Screening films that contain iron for a target net spin moment per atom

A net spin moment per atom of 1.707 μB, with a tolerance of 0.070 μB, is to be found among 13 films that contain iron. Each candidate is calculated separately with revPBE in SIESTA. All structures were relaxed with PBE before these calculations were carried out.

For each candidate, density of states near the Fermi level is already known from earlier calculations and is listed here:

```
candidate       crystal structure                     film  DOS within 0.2 eV of the Fermi level (states/eV per atom)
Fe7Co2C3(100)                   –   8 Å, Co at the surface                                                      0.866
FeSb2(010)                      –  10 Å, Sb at the surface                                                      0.760
Fe3Sb4P2(010)                   –   10 Å, P at the surface                                                      0.623
Fe4Ni(001)                 I4/mmm                   14.2 Å                                                      0.964
CrFeCoSi(110)               F-43m                    4.0 Å                                                      1.029
Mn3FeB4(001)                    –   8 Å, Fe at the surface                                                      0.620
FeCo(110)               CsCl type                    6.0 Å                                                      0.741
FeNi3(111)                      –  10 Å, Ni at the surface                                                      0.815
Fe3Sb4As2(010)                  –  10 Å, As at the surface                                                      0.747
Fe7Ru2C3(100)                   –   8 Å, Ru at the surface                                                      0.862
Fe3C(100)                       –   8 Å, Fe at the surface                                                      0.861
FePd(11-20)                  R-3m                    9.5 Å                                                      0.903
Fe3Sn2Sb4(010)                  –  10 Å, Sn at the surface                                                      0.851
```

Since earlier results for films that contain iron show that a larger net spin moment per atom is mostly found together with a higher density of states near the Fermi level, the candidates were chosen accordingly.

The search begins with FeNi3(111). Its net spin moment per atom comes out as 1.243 μB.

Too low a value is obtained, so the search moves to a higher density of states near the Fermi level. FePd(11-20), at 0.903 states/eV per atom, gives 1.659 μB.

With the target of 1.707 μB matched within tolerance, the search ends at this crystal after two runs.